The question was at which pressure the change in volume per atom of Sn5Te2SeS2 (I4mm) reached -6.78 %, within 0.40 %. It was answered with PET-OMat-S calculations in UPET. Runs were available for 1.5, 3, 4.5 and 6 GPa, and only for these.

At 6 GPa, the starting point, the result was -11.90 %. The value from the first run was too low. That run had used an extreme setting, so all remaining settings lay on one side of it, and 3 GPa came next, giving -6.97 %. With this the target of -6.78 % was met within the tolerance, and the search stopped.